Goal: a maximum zone-centre phonon frequency without LO shift of 118.93 cm⁻¹ ± 10.00 cm⁻¹ among 12 crystals that contain thallium. Candidates are calculated one by one (r2SCAN, VASP 6.6.1).

Known bulk moduli of the candidates, from earlier calculations:

| candidate | structure | bulk modulus (GPa) |
|---|---|---|
| InTlSe2 | I4/mcm | 28 |
| TlI | CsCl type | 20 |
| ScTlSe2 | R-3m | 48 |
| InTlTe2 | I4/mcm | 23 |
| GaTlSb2 | P-4m2 | 43 |
| KTlCl2 | P-3m1 | 21 |
| InTlS2 | I4/mcm | 31 |
| AlTlAsP | P3m1 | 64 |
| KTlBr2 | P-3m1 | 18 |
| Lu3TlC | Pm-3m | 95 |
| KTlI2 | P-3m1 | 14 |
| CaTlF3 | cubic perovskite | 59 |

In earlier results for crystals that contain thallium, bulk moduli and maximum zone-centre phonon frequencies without LO shift mostly rise together, a higher bulk modulus going with a higher maximum zone-centre phonon frequency without LO shift. This guides the choice.

For AlTlAsP, tried first, the maximum zone-centre phonon frequency without LO shift comes out at 371.48 cm⁻¹.

To come down, the search turns to a lower bulk modulus: KTlI2 (bulk modulus 14 GPa) yields 115.41 cm⁻¹.

So this crystal is the one sought.